Identification of a crystal with a given bulk modulus from among crystals of space group R3m

From 9 crystals of space group R3m, a crystal is to be identified whose bulk modulus is 45.71 GPa, within 6.00 GPa. The bulk modulus is obtained one candidate at a time from PBEsol calculations in the unnamed code.

The values of mean nearest-neighbour distance from earlier calculations are collected in the following table.

| candidate | mean nearest-neighbour distance (Å) |
|---|---|
| SrZrO2 | 2.130 |
| WGeC2 | 1.988 |
| NbVCS | 2.205 |
| Cd2PCl | 2.521 |
| Cu3AsSeS3 | 2.269 |
| HfTiPb2O6 | 2.057 |
| Ti7VC4 | 2.049 |
| AlGa4P2N3 | 2.032 |
| BaZn2Ni | 2.613 |

Among crystals of space group R3m, the bulk modulus has in earlier results mostly fallen as the mean nearest-neighbour distance rises, and the search is guided accordingly.

Starting with Ti7VC4, the calculated bulk modulus is 146.87 GPa. To lower the result, the search moves to a larger mean nearest-neighbour distance: Cd2PCl, with 2.521 Å, gives 32.98 GPa. As the value falls short of the target, the next candidate should have a smaller mean nearest-neighbour distance. This is Cu3AsSeS3, at 2.269 Å, which gives 81.07 GPa. Since the required mean nearest-neighbour distance should lie between 2.269 Å and 2.521 Å, as the results and the guiding rule indicate, and since no untried candidate has a mean nearest-neighbour distance in that interval, the search closes without a result. The closest value found was Cd2PCl's, 32.98 GPa.